Here the share of Zn replaced by Mg is varied until the lattice parameter a of ZnTe (zinc blende) comes to 6.238 Å, allowing 0.020 Å either way. Each run is an RPBE calculation in GPAW. Runs can be set up at 0, 25, 50, 75 and 100 %, but not at any setting other than these.

Starting at 25 %, the calculation gives 6.335 Å.
This is too high. One run does not show which direction to move in, so the second run is at 75 %, giving 6.496 Å.
Since the value moved away from the target, the next run is at 0 %, in the opposite direction. It gives 6.251 Å.
That falls within the tolerance around the target, which ends the search.